We search 8 crystals of space group C2/m for a minimum direct gap of 2.031 eV within 0.070 eV. The minimum direct gap of each candidate is calculated separately with rVV10 in Quantum ESPRESSO 7.5. The geometries used here come from an earlier relaxation with r2SCAN+D3(BJ). The candidates and their known mean atomic masses are listed below.

| candidate | mean atomic mass (u) |
|---|---|
| AlB3N4 | 14.43 |
| MoSeS | 68.99 |
| InSe | 96.90 |
| Zr2Sn3Se10 | 88.55 |
| YCl3 | 48.81 |
| GaSe | 74.35 |
| AlSe | 52.98 |
| NbS2Cl2 | 45.59 |

For crystals of space group C2/m, earlier results link the mean atomic mass to the minimum direct gap. Those with a higher mean atomic mass mostly have a smaller minimum direct gap. The search makes use of this trend.

1. Starting with InSe, the result is 1.149 eV.
2. Too low a result calls for a lower mean atomic mass. The candidate GaSe, at 74.35 u, gives 1.337 eV.
3. Since the value is too low, AlSe is taken next for its lower mean atomic mass of 52.98 u. The result is 2.057 eV.

The result agrees with the target of 2.031 eV within the tolerance. This crystal is the one looked for.